This section determines the pressure for which the density of La3In (Cu3Au type) is 6.55 g/cm³ within 0.07 g/cm³. All runs use r2SCAN in the unnamed plane-wave code. Runs are available at -2, -1, 0, 0.9, 2.1, 4.5, 9, 15, 22.5 and 30 GPa and at no intermediate or further settings.

The first calculation is done at 9 GPa and gives 7.98 g/cm³. The result so far is too high. Since pressure raises the density, the next run used 0 GPa, which gave 6.75 g/cm³. A linear estimate based on the last two runs gives -1.46 GPa. This is rounded to the nearest available setting, -1 GPa, which gives 6.57 g/cm³. The result is within the tolerance, which ends the search. In total, three runs were needed.